### Finding the right elastic constant C44 among crystals of space group P-3m1

Goal: find which of 15 crystals of space group P-3m1 has an elastic constant C44 of 76.31 GPa, within 5.00 GPa. We calculate the elastic constant C44 one candidate at a time with SevenNet-l3i5 in SevenNet 0.13.0. Below is the volume per atom per candidate, as found in earlier calculations.

```
candidate,volume per atom (Å³)
YScAl2O6,11.31
GePb2S3,24.76
HfNb2C3,11.79
Sr3ZrTi2O9,13.07
TaMoC2,11.35
Al2SnC2,13.55
LaYFe2O6,13.78
CrMo3N4,9.93
SrCa2Sb2,36.50
Ta2Co9W,11.87
SrCa2P2,28.78
SrSn2Sb2,34.01
ZrHf2C2N,12.54
SrCa2As2,31.17
ZrMoN2,11.41
```

Earlier results for crystals of space group P-3m1 show that those with a larger volume per atom mostly have a lower elastic constant C44, which helps pick the next candidate.

We started with SrCa2P2. Its elastic constant C44 comes out at 30.89 GPa. Below target. Next is GePb2S3, with a smaller volume per atom (24.76 Å³). Result: 44.58 GPa. Drawing a straight line through the two latest points suggests a volume per atom near 15.44 Å³. So next is LaYFe2O6 (13.78 Å³): 75.58 GPa. This one fits 76.31 GPa within the tolerance, so the search ends here after three runs.